# Finding the biaxial strain in the (110) plane that gives W2SO5 (P4mm) a chosen density

Here the biaxial strain in the (110) plane serves as the setting to be tuned. The goal is a density of 5.139 g/cm³ for W2SO5 (P4mm), within 0.008 g/cm³, as calculated with HSE06 in the unnamed plane-wave code. The calculations are available only at the following settings: 0, +0.5, +1 and +1.5 %.

Starting at 0 %, the calculation returns 5.197 g/cm³. It is known that stretching a crystal usually lowers its density. With the current value too high, this fixes the side on which the next setting lies. The run at +1 % gave 5.090 g/cm³. A linear estimate from the last two results points to about +0.54 %. The run at +0.5 %, the closest available setting, gives 5.143 g/cm³. The target was 5.139 g/cm³, and this result lies within the tolerance. The search therefore ends.